The aim was a volume per atom of 14.923 Å³ for AlAgPtRu2 (I4mm), within 0.008 Å³, by adjusting the strain along [110] under uniaxial stress. All runs were MACE-MPA-0 calculations in MACE. The set-up only allows runs at 0, +1.5, +3 and +4.5 %, so I can't check any intermediate values.

The first run, at 0 %, gave 14.820 Å³. So far the value had come out too low. As stretching a crystal usually gives it more volume, the sensible next step was +1.5 %, and that run gave 14.872 Å³. Drawing a straight line through the last two results gives about +3.0 % for the target. The closest setting I could use was +3 %, and there the result was 14.918 Å³. That falls within the tolerance, so no further runs were needed.